# Effect of biaxial strain in the (100) plane on the in-plane stress of NbTe4 (P4/mcc)

The aim is to find the biaxial strain in the (100) plane at which the in-plane stress of NbTe4 (P4/mcc) reaches 1.10 GPa, within 0.10 GPa. This is determined by calculations with PBEsol in Quantum ESPRESSO. The admissible settings for a run are limited to -1.5, -0.75, +0.75 and +1.5 %.

A first calculation at +0.75 % gives a value of 0.53 GPa. At this stage the result was too low. It is known that more stretching needs more tensile stress. Accordingly, the search moved to +1.5 %, where the calculated value was 1.17 GPa. This satisfies the tolerance. In total the search comprised two runs.